The question is at which pressure the Drude plasma energy of Hf (hcp) reaches 4.33 eV, within 0.01 eV. I answered it with PBEsol calculations in VASP. The runs are limited to 0, 1.5, 3 and 4.5 GPa.

At 0 GPa, the first result is 4.26 eV. My first run sat at the very end of the available settings. Its value came out too low. So the search can only move in one direction. I ran 3 GPa next. The result is 4.33 eV. That is within the tolerance, so the search stops here.